**Picking one crystal from crystals that contain oxygen by its minimum direct gap**

Target: a minimum direct gap of 2.658 eV, within 0.100 eV, among 9 crystals that contain oxygen. Calculations run one candidate at a time, with LDA in CP2K. Relaxation was done separately, with r2SCAN, ahead of these calculations. The mean atomic mass is already known for every candidate and is listed below.

| candidate | mean atomic mass (u) |
|---|---|
| RbSn2P3O12 (R-3) | 33.77 |
| RbZnCO3F (P-6m2) | 32.84 |
| Zn2GaIn3O8 (R-3m) | 48.07 |
| Mg3Zn3Cd2O8 (Cm) | 38.87 |
| Sb2O5 (P2_1/c) | 46.22 |
| TiGeO3 (Amm2) | 33.70 |
| Ca2SnO4 (Pbam) | 37.55 |
| Al2O3 (R3m) | 20.39 |
| MgSc4ZnO8 (F-43m) | 28.39 |

The choice follows earlier results for crystals that contain oxygen: those with a higher mean atomic mass mostly have a smaller minimum direct gap.

1. First candidate: Al2O3, with a minimum direct gap of 4.205 eV.
2. That is too high, so the next candidate should have a higher mean atomic mass: MgSc4ZnO8, with 28.39 u, which gives 3.404 eV.
3. Linear estimate from the last two results: a mean atomic mass of about 35.84 u. Next is Ca2SnO4 (37.55 u), the closest left, with 2.727 eV.

Found after three runs: this crystal is within the tolerance of the target value.